At which biaxial strain in the (001) plane does LaAlO3 (Imma) reach a mean nearest-neighbour distance of 2.0106 Å, within 0.0010 Å? This is determined by calculations with PBEsol in VASP 6.6.1. The permitted settings are 0, +1.2, +2.4 and +3.6 %. No other values can be requested.

Starting value: 2.0225 Å at +2.4 %.

+1.2 % is chosen next. The value so far is too high, and stretching a crystal usually moves its atoms apart. The run with +1.2 % gives 2.0160 Å.

From the last two points, a straight line predicts the target at about +0.2 %. Running at 0 %, the nearest available value, gives 2.0099 Å.

This value meets the target within the tolerance, and the search is finished after three runs.